At which strain along [100] under uniaxial stress does the mean nearest-neighbour distance of KCuMoN2 (P-4m2) reach 2.248 Å, within 0.001 Å? To answer this I ran calculations with vdW-DF2 in SIESTA 5.4.2. The calculations can only be carried out at -1.5, -1, -0.5 and 0 %, so the answer is limited to these settings.

The calculation at 0 %, the first of the series, gave 2.264 Å. It is known that stretching a crystal usually moves its atoms apart. As the value was too high, the next run used -1 %, and the result was 2.252 Å. Drawing a straight line through the last two results, one arrives at about -1.33 %. The closest setting available is -1.5 %, and it gave 2.247 Å. With this result the target is met within the tolerance, after three runs.